The aim was to find the biaxial strain in the (0001) plane at which the Fermi velocity of CuPt (R-3m) reached 6.9 ×10⁵ m/s, within 0.1 ×10⁵ m/s. Each run was a PBE calculation in GPAW. Only -1, 0, +1 and +2 % were available as settings for the runs.

The starting point was 0 %, where the value came out as 7.3 ×10⁵ m/s. The result lay above the target, and a second point was needed to find the direction. At +1 % the value was 6.9 ×10⁵ m/s. This met the target within the tolerance. In all, two runs were made.